**Tuning the volume per atom of GaP (zinc blende) by pressure**

We searched for the pressure that brings the volume per atom of GaP (zinc blende) to 20.397 Å³ within 0.020 Å³, calculating each setting with MS2 in GPAW 26.7.0. The available runs are restricted to 0, 0.5, 1 and 1.5 GPa, and intermediate settings were not computed.

At 0 GPa, the starting point, the result is 20.714 Å³.

It is known that pressure lowers the volume per atom. As the value so far is too high, the search turned to 0.5 GPa, where the result was 20.599 Å³.

From a straight line through the two latest points, the target should lie at about 1.38 GPa. The closest setting, 1.5 GPa, gives 20.385 Å³.

This is within the tolerance, which ends the search after three runs.